## The Poisson's ratio of LiH (rock salt) and the share of H replaced by I needed to reach a given value

Using PBEsol in Quantum ESPRESSO 7.5, we search for the share of H replaced by I at which the Poisson's ratio of LiH (rock salt) equals 0.069 to within 0.008. Here the choice is limited: a run can be performed at 0, 25, 75 and 100 %, and at no other setting.

The first run, at 25 %, gives 0.203.

The value is above the target, but from one run alone we cannot tell in which direction to go. A second run at 0 % gives 0.071.

That falls within the tolerance, so no further runs are needed, and the search is complete after two runs.